### Choosing the strain along [1-100] under uniaxial stress that gives Al3Ga3PN5 (P3m1) a target transverse strain

Using VASP and PBE, we search for the strain along [1-100] under uniaxial stress at which Al3Ga3PN5 (P3m1) reaches a transverse strain of -0.12 % within 0.02 %. Calculations are available only at the following settings: -1, -0.5, +0.5 and +1 %.

At -1 %, the first result is 0.23 %. So far the result is too high. We know that a crystal that is stretched in one direction usually shrinks across it. Following that, the next run uses +0.5 % and yields -0.12 %. This is within the tolerance, so the search ends.